## Identifying a crystal with the target formation energy among crystals that contain germanium

Among 8 crystals that contain germanium, we look for one with a formation energy of -2.378 eV/atom within 0.090 eV/atom, calculating candidates one at a time with PBEsol in ABINIT 10.8.3. The table lists the volume per atom of each candidate from previous calculations.

\begin{tabular}{lr}
\hline
candidate & volume per atom (Å³) \\
\hline
Hf3Ge3N8 (R-3m) & 11.629 \\
TiGeO4 (P-42\_1m) & 9.878 \\
GeSe (rock salt) & 21.496 \\
GeO2 (Ima2) & 19.191 \\
HfSiGe2O8 (Immm) & 9.808 \\
Ge3SnO8 (C2/m) & 10.078 \\
Cu7Ge (Fm-3m) & 11.725 \\
Ge3Sn3N8 (R-3m) & 11.612 \\
\hline
\end{tabular}

The choice uses the trend found earlier for crystals that contain germanium: a larger volume per atom mostly comes with a higher formation energy.

The first candidate, GeO2, gives -1.630 eV/atom.

Too high. The next candidate has a smaller volume per atom: Cu7Ge, at 11.725 Å³, gives -0.016 eV/atom.

Contrary to the rule of thumb, the result moved away from the target with Cu7Ge. Factors other than the volume per atom play a role, and we go on. A smaller volume per atom should lower the result, so HfSiGe2O8 (9.808 Å³) is calculated next, giving -2.366 eV/atom.

It is thus the crystal sought, identified after three runs.